Among 12 crystals that contain zirconium, one with a maximum zone-centre phonon frequency without LO shift of 688.16 cm⁻¹ is sought. The tolerance is 20.00 cm⁻¹. Calculations use SevenNet-l3i5 in SevenNet 0.13.0 and cover one candidate per run.

The table lists the known mean atomic mass of each candidate.

| candidate | structure | mean atomic mass (u) |
|---|---|---|
| SrZrHfPbO6 | Pm | 66.1 |
| BaSrZrTiO6 | Pmm2 | 46.0 |
| Sr2ZrRuO6 | I4/m | 46.4 |
| CsLaZr2O6 | Amm2 | 55.0 |
| ZrTiMo2C4 | C2/m | 47.4 |
| Zr4CoPt3Si4 | Pm | 93.5 |
| ZrNbCN | P3m1 | 52.5 |
| Zr3Ge3N8 | C2 | 43.1 |
| ZrHfN2 | P4/mmm | 74.4 |
| ZrNi4Pd | F-43m | 72.1 |
| ZrCrAgSe4 | P2/m | 81.0 |
| ZrNbC | P3m1 | 65.4 |

Earlier results for crystals that contain zirconium show a trend. Those with a higher mean atomic mass mostly have a lower maximum zone-centre phonon frequency without LO shift. This guides the choice of candidates.

1. First, ZrHfN2 is tried. Its maximum zone-centre phonon frequency without LO shift is 512.93 cm⁻¹.
2. The last result is too low. A crystal with a lower mean atomic mass is next. This is ZrNbC, with a mean atomic mass of 65.4 u. It gives 521.71 cm⁻¹.
3. Too low. The next pick is ZrNbCN, whose mean atomic mass is lower, at 52.5 u. It gives 805.04 cm⁻¹.
4. A linear estimate from the last two results gives a mean atomic mass of about 57.8 u. The closest remaining candidate is CsLaZr2O6, with 55.0 u. Its result is 689.30 cm⁻¹.

The tolerance is met. This crystal is the result of the search.